Matching of a target effective electron mass within a set of single layers

Among 10 single layers, the one with an effective electron mass of 0.109 mₑ, within 0.020 mₑ, is sought. The effective electron mass is calculated for one candidate at a time with PBEsol in GPAW with local orbitals. The crystal structures were relaxed beforehand with r2SCAN. Values of band gap from earlier calculations are given below for all candidates.

```
candidate    band gap (eV)
Mg2IBr3                3.5
Sc3BiTe3Se3            1.1
Bi2Se3                 1.1
InBi2SbTe6             0.6
Bi2S3                  1.4
ScGeBiSe4              1.0
ScGeBiS4               1.2
Mg2Br3Cl               3.5
BiSb3Te3Se3            0.5
Bi2Te3                 1.0
```

Candidates were chosen with reference to earlier results for single layers, which show that a larger band gap mostly goes with a larger effective electron mass.

The first candidate is Mg2IBr3, for which an effective electron mass of 0.374 mₑ is obtained. A crystal with a smaller band gap is required because the result lies above the target. Bi2S3, with a band gap of 1.4 eV, is calculated next and gives 0.235 mₑ. As the value exceeds the target, a candidate with a smaller band gap is chosen, namely ScGeBiSe4 (1.0 eV), which yields 0.230 mₑ. Since the value is too high, the search moves to a smaller band gap. For BiSb3Te3Se3, with 0.5 eV, 0.107 mₑ is obtained. This crystal is thus the one sought, and no further candidates were calculated. In total, four runs were made.